Target: a surface energy of 2.424 J/m², within 0.060 J/m², among 12 films with (11-20) faces that contain ruthenium. Candidates are calculated sequentially with PET-OMat-S in UPET 0.3.1.

The mean nearest-neighbour distance of each candidate is known from earlier calculations and is listed below.

```
candidate,crystal structure,film,mean nearest-neighbour distance (Å)
Zr2FeRuSe2(11-20),R3m,4.2 Å,2.367
PdRuSi4(11-20),R-3m,4.0 Å,2.406
RhRu(11-20),R-3m,8.0 Å,2.578
IrRuSi4(11-20),R-3m,5.7 Å,2.407
IrRu(11-20),WC type,9.5 Å,2.614
NiRu(11-20),R-3m,7.9 Å,2.484
NiCuRu2(11-20),R-3m,3.9 Å,2.455
Al6CoNiRu(11-20),P3m1,4.0 Å,2.369
Al6NiRu(11-20),P-6m2,6.3 Å,2.471
Co2RhRu2(11-20),R3m,5.2 Å,2.452
LuRuS2(11-20),R-3m,3.9 Å,2.423
CoCu2Ru(11-20),P3m1,7.7 Å,2.458
```

In earlier results for films with (11-20) faces that contain ruthenium, crystals whose mean nearest-neighbour distance is larger mostly have a surface energy that is higher as well. This trend steers the search.

The first candidate is Zr2FeRuSe2(11-20), with a calculated surface energy of 1.112 J/m².

The result lies below the target. We therefore move to a larger mean nearest-neighbour distance and try NiRu(11-20) (2.484 Å), which gives 2.417 J/m².

As this falls within the tolerance, the search ends with this crystal after two runs.